Crystals of space group R3m: picking a crystal by its minimum direct gap

Which of 11 crystals of space group R3m has a minimum direct gap of 3.7 eV, within 0.1 eV? You calculate the minimum direct gap for one candidate at a time with HSE06@PBE in GPAW 26.7.0. The crystal structures were relaxed with PBE+D3(BJ) before these calculations.

For each candidate you already know the mean atomic mass, as listed here.

```
candidate,mean atomic mass (u)
AlGaO3,29
Bi2Te2Se,150
SiPbAsP,85
GePbAsP,96
ZnSnTe2,110
YAlO3,33
AuBiAsI,152
RbKBr2O8,34
SnPbAsP,108
GaInTe2,110
Mg2PBr,40
```

For crystals of space group R3m, previous calculations show that mean atomic mass and minimum direct gap mostly move in opposite directions. A higher mean atomic mass thus points to a smaller minimum direct gap, and we choose accordingly.

For SiPbAsP, the first candidate, you obtain 1.6 eV. Too low, so you choose AlGaO3, whose mean atomic mass is lower at 29 u. The calculation gives 3.6 eV. The value is close enough to 3.7 eV, so this crystal is the answer.